### Tuning the mean nearest-neighbour distance of GaAlN2 (P3m1) by biaxial strain in the (0001) plane

The question was at which biaxial strain in the (0001) plane the mean nearest-neighbour distance of GaAlN2 (P3m1) reaches 1.899 Å, within 0.002 Å. We answered it with PBE+D3 calculations in VASP. Runs were only possible at -2, -1, 0, +1 and +2 %.

Starting at 0 %, we obtained 1.915 Å. Because stretching a crystal usually moves its atoms apart and the last result was too high, the next setting followed directly: −2 %. Its run gave 1.899 Å. The value was within the tolerance, so we stopped after two runs.